We search 9 crystals of the CsCl type that contain palladium for one with a density of states near the Fermi level of 1.2 states/eV per atom. A deviation of up to 0.1 states/eV per atom is accepted. Each candidate is calculated in turn with PBE in CP2K 2026.2. The table below gives the volume per atom for each candidate. These values come from earlier calculations.

\begin{tabular}{lr}
\hline
candidate & volume per atom (Å³) \\
\hline
HfPd & 18.4 \\
MgPd & 16.6 \\
MnPd & 15.3 \\
ZrPd & 18.9 \\
LiPd & 13.5 \\
ScPd & 18.2 \\
AlPd & 14.7 \\
TiPd & 16.1 \\
InPd & 18.3 \\
\hline
\end{tabular}

Earlier results for crystals of the CsCl type that contain palladium show a pattern. Those with a larger volume per atom mostly have a higher density of states near the Fermi level. This guides our choice among them. InPd is the first candidate. It gives a density of states near the Fermi level of 0.4 states/eV per atom. The value lies below the target. So the next candidate should have a larger volume per atom. We take ZrPd, whose volume per atom is 18.9 Å³. The result is 1.2 states/eV per atom. The result lies within the tolerance. So this is the crystal sought.